**Matching a wanted minimum direct gap within crystals of three elements: a computational search**

Using VASP 6.6.1 with r2SCAN+rVV10, we calculate the minimum direct gap of 13 crystals of three elements, one at a time, until one reaches 1.59 eV within 0.09 eV. Structural relaxation was done separately, with PBEsol. We list the known mean atomic mass for each candidate here.

```
candidate          mean atomic mass (u)
Al4Sb3P (R3m)                      63.0
BaCu2S2 (I4/mmm)                   65.7
Cd4Te3Se (Pmm2)                   113.9
SiGe5N8 (R-3m)                     35.9
ScInS3 (P6_3/mmc)                  51.2
HfSnO4 (R-3m)                      60.2
Pb5Te4Se (R-3m)                   162.5
ScInN2 (C2/m)                      46.9
Pb3Se2S (I4/mmm)                  135.3
Zn2TeSe (P-4m2)                    84.3
MgCdS2 (I-42d)                     50.2
Au2GeS3 (Cc)                       93.8
InTlI2 (P4/mmm)                   143.2
```

Among crystals of three elements, a higher mean atomic mass has mostly gone with a smaller minimum direct gap in earlier results. We use this to pick candidates.

We start with Pb5Te4Se, which gives 0.87 eV. The value is too low, and Pb3Se2S, having a lower mean atomic mass of 135.3 u, is therefore examined. It gives 0.47 eV. The result for Pb3Se2S moved away from the target, against the rule of thumb, so the mean atomic mass is not all that counts. We continue the search. Since the value falls short, we try Zn2TeSe, whose mean atomic mass is lower at 84.3 u. It gives 1.48 eV. A linear estimate from the last two points suggests a mean atomic mass near 78.7 u. Of those left, BaCu2S2, at 65.7 u, comes closest and yields 0.64 eV. For BaCu2S2, the value went the wrong way despite its mean atomic mass, which shows that other factors matter too. The search goes on. Since the value falls short, we try SiGe5N8, whose mean atomic mass is lower at 35.9 u. It gives 2.65 eV. A straight line through the last two results puts the target at a mean atomic mass of about 51.6 u. The closest remaining candidate is ScInS3 (51.2 u), which gives 1.54 eV. This is the crystal we were after, which completes the search.